### Finding the wanted minimum direct gap among films with (100) faces

I search 12 films with (100) faces for a minimum direct gap of 1.19 eV, within 0.10 eV. Each candidate gets its own r2SCAN+rVV10 calculation in the unnamed plane-wave code. The table below lists the mean nearest-neighbour distance of each candidate from earlier calculations.

```
candidate           crystal structure    film  mean nearest-neighbour distance (Å)
BeO(100)                     P4_2/mnm  11.5 Å                               1.5779
Ca4As2O(100)                   I4/mmm   9.0 Å                               2.5605
HfTiO4(100)                      C2/m  10.3 Å                               1.9365
Zn4TeSe2S(100)                  I-42m  14.2 Å                               2.3550
CdSO4(100)                     Pmn2_1  13.0 Å                               1.6014
In3SbAsP(100)                    Imm2   8.7 Å                               2.6146
Bi2SO2(100)                      Pnnm   3.8 Å                               2.2402
Ca4P2O(100)                    I4/mmm  11.3 Å                               2.5044
AlCu2BS4(100)                     I-4  10.1 Å                               2.0297
KLaTiO4(100)                   P4/nmm   5.7 Å                               2.0874
Na3LiAgBr2Cl3(100)               Imm2   7.9 Å                               2.6159
BiVO4(100)                     P4/nbm   5.6 Å                               1.7988
```

I let earlier results for films with (100) faces guide the choice. In those, the minimum direct gap is mostly smaller where the mean nearest-neighbour distance is larger.

1. Ca4As2O(100) goes first, at 0.88 eV.
2. Too low, so I move to a smaller mean nearest-neighbour distance. Ca4P2O(100) has 2.5044 Å and comes out at 0.34 eV.
3. Against the rule of thumb, Ca4P2O(100) takes me further from the target. Clearly more than the mean nearest-neighbour distance matters. Since the result lies below the target, I pick Zn4TeSe2S(100), whose mean nearest-neighbour distance is smaller at 2.3550 Å. It gives 1.15 eV.

It falls within the tolerance, so this crystal is the one, found after three runs.